The pressure at which CdCuS2 (P-4m2) reaches a desired Fermi velocity

We look for the pressure that brings the Fermi velocity of CdCuS2 (P-4m2) to 2.93 ×10⁵ m/s, within 0.02 ×10⁵ m/s, using RPBE calculations in VASP. We can compute the crystal only at 0, 2, 4 and 6 GPa.

The first run, at 6 GPa, gives 3.05 ×10⁵ m/s. No setting lies past the first one, and that first run gives a value that is too high. The search therefore turns to the remaining side and tries 2 GPa, which produces 2.80 ×10⁵ m/s. A straight line through the last two runs reaches the target at about 4.1 GPa. The nearest available setting is 4 GPa, and it gives 2.92 ×10⁵ m/s. This one is within the tolerance, and the search finishes.